To find the pressure for which the minimum direct gap of HfCdB2O6 (R-3) equals 4.58 eV within 0.02 eV, we run a series of PBEsol calculations in Quantum ESPRESSO 7.5. The calculations are limited to a fixed set of settings, namely 0, 1.5, 3, 4.5 and 6 GPa.

At 0 GPa, the starting point, the result is 4.46 eV.

Next came 3 GPa, which gave 4.63 eV. It was chosen because the first run, made at the outermost setting, had produced a value that was too low, leaving only the settings on one side.

A linear estimate from the last two results puts the target near 2.1 GPa. We therefore run at 1.5 GPa, the closest available setting, and obtain 4.55 eV.

The search ends without a setting that meets the tolerance. The target of 4.58 eV lies between the results for 1.5 GPa and 3 GPa, two neighbouring settings, but neither is close enough. The nearer of the two is 1.5 GPa, with 4.55 eV, and a straight line between the two results reaches the target at about 2.1 GPa.